The aim is to find the biaxial strain in the (110) plane at which the volume per atom of ZrCo2Si2 (I4/mmm) reaches 13.070 Å³, within 0.030 Å³. Calculations with r2SCAN in the unnamed code are used to answer this. Calculations are available only at -3, -2, -1 and 0 %, so the question can be answered only for these settings.

For the first run, at 0 %, the value obtained is 13.278 Å³.

Given that stretching a crystal usually gives it more volume, and that the present value is too high, the setting -2 % follows. Its result is 12.905 Å³.

According to a linear estimate from the last two runs, the target lies at about -1.1 %. A run at the nearest available setting, -1 %, gives 13.087 Å³.

The result is close enough to the target value of 13.070 Å³, so the search ends after three runs.